One candidate at a time, the effective electron mass of 10 crystals of space group R-3c that contain oxygen is calculated with PBE in CP2K 2026.2 until one comes to 0.56 mₑ within 0.02 mₑ. Each structure had first been relaxed with PBEsol.

Earlier calculations supply the minimum direct gap for the candidates, tabulated here.

```
candidate,minimum direct gap (eV)
LiNbO3,2.69
MgCO3,5.61
LaGaO3,3.82
LaAlO3,4.02
CdCO3,3.81
AlInO3,2.17
YAlO3,5.18
ZnCO3,4.63
LiAsO3,2.47
TiHgO3,1.47
```

For crystals of space group R-3c that contain oxygen, earlier data link a larger minimum direct gap to a larger effective electron mass in most cases, and this steers the selection. First comes AlInO3. Its effective electron mass is 0.28 mₑ. The last result is too low, so a crystal with a larger minimum direct gap comes next: CdCO3, at 3.81 eV. It gives 0.59 mₑ. That is too high. The next candidate has a smaller minimum direct gap: LiNbO3 (2.69 eV), which gives 0.57 mₑ. The result for LiNbO3, 0.57 mₑ, meets the target of 0.56 mₑ.